At what biaxial strain in the (110) plane does the density of GaAlAs2 (P-4m2) come to 4.37 g/cm³, within 0.01 g/cm³? This is settled by calculations with PET-MAD-S 1.6 in UPET 0.3.1. No settings other than -1.2, 0, +1.2 and +2.4 % were accessible to the calculations.

The search starts at +1.2 %, which gives 4.42 g/cm³. The result is too high, and because stretching a crystal usually lowers its density, the search moves to +2.4 %, where the value is 4.37 g/cm³. The run at +2.4 %, with 4.37 g/cm³, meets the target of 4.37 g/cm³.